Crystals of space group Pm that contain phosphorus: a search by formation energy

Using SevenNet-l3i5 in SevenNet, I calculate the formation energy of 8 crystals of space group Pm that contain phosphorus one by one until one comes to -0.6330 eV/atom, within 0.0100 eV/atom.

Here is the mean nearest-neighbour distance of each candidate, as known from previous calculations.

| candidate | mean nearest-neighbour distance (Å) |
|---|---|
| In2AsP | 2.6103 |
| Al8As3P5 | 2.3952 |
| Fe3NiP4 | 2.2018 |
| Ga8As3P5 | 2.3969 |
| Al3In5Sb5P3 | 2.5969 |
| In8As3P5 | 2.5961 |
| Ga4In2As5P | 2.4792 |
| FeRuSiP | 2.3095 |

Earlier results for crystals of space group Pm that contain phosphorus show that those with a larger mean nearest-neighbour distance mostly have a higher formation energy. I use this to choose the next candidate.

1. I begin the search with Ga4In2As5P and obtain -0.3125 eV/atom.
2. This is too high, so I take a crystal with a smaller mean nearest-neighbour distance next: Fe3NiP4, whose mean nearest-neighbour distance is 2.2018 Å. It gives -0.6269 eV/atom.

With this result I have found the crystal I was looking for.